Finding the strain along [010] under uniaxial stress that gives WMo3 (Cmmm) a chosen mean nearest-neighbour distance

I want to find the strain along [010] under uniaxial stress at which WMo3 (Cmmm) has a mean nearest-neighbour distance of 2.6507 Å, within 0.0030 Å. For this I use PET-OMAD-S in UPET 0.3.1. I can only run the calculation at -4.5, -3, -1.5 and 0 %, so I will restrict the search to these settings.

I begin at -3 %, which gives 2.6719 Å.

Since the value is too high and stretching a crystal usually moves its atoms apart, I shift to -4.5 %. The result there is 2.6498 Å.

The result lies within the tolerance of the target, so I am done after two runs.